# Finding the pressure at which TiSi2 (Fddd) reaches a target lattice parameter a

To answer at which pressure the lattice parameter a of TiSi2 (Fddd) reaches 4.6155 Å within 0.0050 Å, runs with LDA in Quantum ESPRESSO are carried out. Within this work, runs are possible at 0, 4, 8 and 12 GPa and at no other settings.

Starting at 0 GPa, the calculation gives 4.7256 Å.

It is known that pressure usually shortens the lattice parameters. With the present value too high, the next run therefore uses 8 GPa, which yields 4.6509 Å.

A straight line through the last two runs reaches the target at about 11.8 GPa. The nearest available setting is 12 GPa, and it gives 4.6189 Å.

Since this result is close enough to the target of 4.6155 Å, the search ends.